Volume per atom of ScGa3 (Cu3Au type) as a function of biaxial strain in the (111) plane

We search for the biaxial strain in the (111) plane that brings the volume per atom of ScGa3 (Cu3Au type) to 16.224 Å³ within 0.020 Å³, using PET-OMAD-S in UPET. The setup permits calculations at -2.25, -1.5, -0.75 and 0 % and at no other settings.

At 0 %, the first run yields 16.548 Å³. The current result is too high, and stretching a crystal usually gives it more volume. The search therefore tries -0.75 % next and obtains 16.386 Å³. The linear estimate from the last two runs puts the target near -1.50 %. We run the closest setting, -1.5 %, and get 16.221 Å³. This lies within the tolerance around the target of 16.224 Å³, so the search stops after three runs.